The question here is at which pressure the mean nearest-neighbour distance of Ta6NbC7 (R-3m) reaches 2.2169 Å, within 0.0008 Å. I answered it with MACE-MPA-0 calculations in MACE. I should say that runs are possible at 0, 3, 6 and 9 GPa and at nothing in between.

I started at 6 GPa, which gave 2.2220 Å. Up to now the value is too high. It is known that pressure usually brings the atoms closer together. Following that, the search moves on to 9 GPa, where the result is 2.2169 Å. With 2.2169 Å at 9 GPa, the target is met. In all, this took two runs.